Task: find which of 16 films with (11-20) faces has an ionisation energy of 5.706 eV, within 0.080 eV. The ionisation energy is calculated for one candidate at a time with PBEsol in VASP 6.6.1. The band gap of each candidate is known from earlier calculations and is listed below.

| candidate | crystal structure | film | band gap (eV) |
|---|---|---|---|
| LiInS2(11-20) | R3m | 7.5 Å | 2.5 |
| AlGaInAs3(11-20) | P3m1 | 10.3 Å | 0.8 |
| Al2Ga3SbAs4(11-20) | R3m | 4.1 Å | 1.6 |
| CdHg2Te3(11-20) | P3m1 | 9.2 Å | 0.8 |
| Zn4Se3S(11-20) | R3m | 7.9 Å | 2.0 |
| YInTeSe(11-20) | R3m | 8.4 Å | 0.8 |
| Be4CdSe2S3(11-20) | R3m | 5.4 Å | 2.3 |
| BaZrS3(11-20) | P3m1 | 8.9 Å | 1.6 |
| AlGa2P2N(11-20) | P3m1 | 3.6 Å | 2.2 |
| Mg4TeS3(11-20) | P3m1 | 4.2 Å | 2.6 |
| GaInO3(11-20) | R3c | 5.3 Å | 1.4 |
| Ga2In2SbAs3(11-20) | R3m | 10.6 Å | 0.6 |
| Mg2AsI(11-20) | R3m | 8.8 Å | 1.3 |
| GaIn3N4(11-20) | R3m | 8.6 Å | 0.5 |
| Mg3ZnS4(11-20) | P-6m2 | 6.3 Å | 2.3 |
| Ga2InBiSb2(11-20) | P3m1 | 8.9 Å | 0.4 |

For films with (11-20) faces, earlier results link a larger band gap to a mostly higher ionisation energy. The next candidate is chosen on that basis. First candidate: Ga2In2SbAs3(11-20). Calculated ionisation energy: 4.802 eV. The result is too low. Al2Ga3SbAs4(11-20), with a larger band gap (1.6 eV), follows and gives 5.308 eV. This is too low, so a crystal with a larger band gap is next: Zn4Se3S(11-20), with 2.0 eV. It gives 5.776 eV. The value agrees with 5.706 eV within tolerance, which identifies this crystal as the one being searched for.